Among 12 crystals that contain magnesium, we seek one whose band gap is 2.431 eV within 0.090 eV, calculating candidates one by one with LDA+U in VASP. All structures had been relaxed beforehand at the r2SCAN level.

Each candidate's mean atomic mass is known from the outset and appears in the table that follows.

| candidate | mean atomic mass (u) |
|---|---|
| Mg2SiGeO6 (C2/m) | 24.53 |
| MgZnTeSe (Cc) | 74.06 |
| MgTiO3 (R-3) | 24.03 |
| MgZn3Te2Se2 (C2) | 79.20 |
| Mg2CdWO6 (Imm2) | 44.09 |
| MgZn4S5 (R3m) | 44.61 |
| Mg2GeSnO6 (C2/m) | 33.59 |
| Mg2TiGeO6 (C2/m) | 26.51 |
| MgZn2CdO4 (R3m) | 41.43 |
| SrMgO2 (Cmcm) | 35.98 |
| MgZnO2 (R-3m) | 30.42 |
| Mg3ZnTe2Se2 (C2) | 68.93 |

Which candidate to try is decided with reference to crystals that contain magnesium, for which earlier work shows that a higher mean atomic mass is mostly accompanied by a smaller band gap.

For Mg2SiGeO6, the first crystal calculated, the band gap is 3.749 eV.

To lower the result, a candidate with a higher mean atomic mass is needed, and MgZn4S5 (44.61 u) is calculated next, giving 2.448 eV.

As the value lies within the tolerance of the target, this crystal is the one sought, found after two runs.